Question: which of 8 crystals of space group Cmmm has a Fermi velocity of 3.7 ×10⁵ m/s, within 0.2 ×10⁵ m/s? Fermi velocity was calculated one candidate at a time with MS2 in VASP. For reference, here is the volume per atom of every candidate, taken from earlier calculations:

| candidate | volume per atom (Å³) |
|---|---|
| NbRe | 16.03 |
| NbMo | 16.67 |
| ScHf | 22.68 |
| ZrHf | 21.92 |
| TaNb | 17.84 |
| HfTa | 19.15 |
| NbW | 16.55 |
| HfTi | 19.20 |

Among crystals of space group Cmmm, a larger volume per atom has mostly gone with a lower Fermi velocity in earlier results, so the search uses that.

First candidate: NbMo, with a Fermi velocity of 7.6 ×10⁵ m/s. That is above target. Next is ZrHf, with a larger volume per atom of 21.92 Å³. Result: 3.7 ×10⁵ m/s. This crystal meets the target within the tolerance. Total: two runs.